Calculations with HSE06 in VASP 6.6.1 are used to identify which of 14 crystals of space group Cm reaches a band gap of 1.257 eV, within 0.070 eV, by taking the candidates one at a time. The structures used here were not relaxed with the same method but had been relaxed beforehand with LDA.

The mean atomic mass is already known for every candidate, and the table below lists it.

```
candidate     mean atomic mass (u)
AlInSbP                         74
ScInN2                          47
In3BN4                          51
YSc3AlN5                        32
Al3In3SbP5                      59
YSc3InN5                        41
Ga2In4As3P3                     76
Bi3SbTe5Se                     147
Ge5Te4S                         91
Cs2Sn2Br3Cl3                    85
AlGa2InAs4                      73
Al3Ga3Sb5As                     81
ScIn3N4                         56
Al3In3Sb5P                      89
```

Since earlier results for crystals of space group Cm show that a higher mean atomic mass mostly goes with a smaller band gap, the mean atomic mass of each candidate serves as a guide in choosing which one to try.

The first candidate is Al3In3SbP5, and its band gap comes out as 2.063 eV. Being above the target, the result points toward a higher mean atomic mass, so we calculate Ge5Te4S (91 u) and find 0.611 eV. The linear estimate based on the two most recent results is a mean atomic mass of about 77 u. Ga2In4As3P3 comes closest among the remaining crystals, at 76 u, and gives 1.260 eV. Because this result meets the target of 1.257 eV within the tolerance, this crystal is the one the search was after.